## A search for a set effective electron mass across crystals of space group R-3m

The task is to find which of 9 crystals of space group R-3m has an effective electron mass of 0.53 mₑ, within 0.01 mₑ. We calculate the effective electron mass one candidate at a time with PBEsol in VASP.

For each candidate, the band gap is known from earlier calculations and appears in the following table.

\begin{tabular}{lr}
\hline
candidate & band gap (eV) \\
\hline
Y4InN5 & 0.6 \\
KAsO2 & 0.5 \\
YAgF4 & 2.1 \\
NaSbS2 & 0.9 \\
Mg3ZnS4 & 1.7 \\
MgCdSe2 & 0.5 \\
Cs4HgP2 & 0.8 \\
Sr2NCl & 1.8 \\
NaAgF2 & 1.3 \\
\hline
\end{tabular}

Among crystals of space group R-3m, those with a larger band gap mostly have a larger effective electron mass, according to earlier results. We use this to choose the next candidate. The first candidate is Y4InN5, with an effective electron mass of 0.30 mₑ. Below target. Next comes Mg3ZnS4, with a larger band gap (1.7 eV), and the result is 0.33 mₑ. The result falls short of the target. We move to a larger band gap and take YAgF4 (2.1 eV), which yields 0.58 mₑ. Above target. Next comes Sr2NCl, with a smaller band gap (1.8 eV), and the result is 0.53 mₑ. With 0.53 mₑ, Sr2NCl satisfies the target of 0.53 mₑ. We stop after four runs.